**Finding the biaxial strain in the (010) plane that gives Al4SbAs3 (Cm) a target minimum direct gap**

The question is which biaxial strain in the (010) plane brings the minimum direct gap of Al4SbAs3 (Cm) to 0.828 eV within 0.040 eV. I calculate this with PBEsol in VASP 6.6.1. The available settings are 0, +1.5, +3 and +4.5 %, and I have no runs between them.

Starting at 0 %, I get 1.027 eV. At the extreme setting used first, the computed value is too high. The remaining settings lie on a single side, and +3 % is taken next. It gives 0.550 eV. A linear estimate from the last two runs puts the target near +1.3 %, so I run at +1.5 %, the closest available setting. It gives 0.807 eV. That is close enough to the target of 0.828 eV, and the search ends here.